# The work function as a search criterion across films that contain silver

We search 10 films that contain silver for a work function of 5.1 eV. The tolerance is 0.1 eV. Candidates are calculated one after the other with PBEsol in GPAW.

Earlier calculations provide the following values of mean nearest-neighbour distance.

```
candidate,crystal structure,film,mean nearest-neighbour distance (Å)
Ag2F(10-10),CdI2 type,10.2 Å,2.365
Li2CdAg(100),F-43m,6.9 Å,2.700
Ag2PdSn(010),P2_1/m,4.7 Å,2.726
AgRu(11-20),WC type,5.4 Å,2.511
Al2CoAg(110),P4/mmm,4.0 Å,2.513
NiAg2Sn(100),P4/nmm,8.3 Å,2.631
AlCuAg(100),I4mm,4.7 Å,2.561
ScAlAg2(110),Heusler,4.6 Å,2.734
Cu6Ag(001),C2/m,11.5 Å,2.497
Al2Ag3(111),–,"12 Å, Al at the surface",2.815
```

For films that contain silver, mean nearest-neighbour distance and work function mostly move in opposite directions in earlier results. A larger mean nearest-neighbour distance therefore suggests a smaller work function.

The search begins with ScAlAg2(110), which gives 4.0 eV.

Since this is too low, a crystal with a smaller mean nearest-neighbour distance is taken next: Ag2F(10-10), with a mean nearest-neighbour distance of 2.365 Å, which gives 5.1 eV.

The tolerance is met. The search is complete after two runs.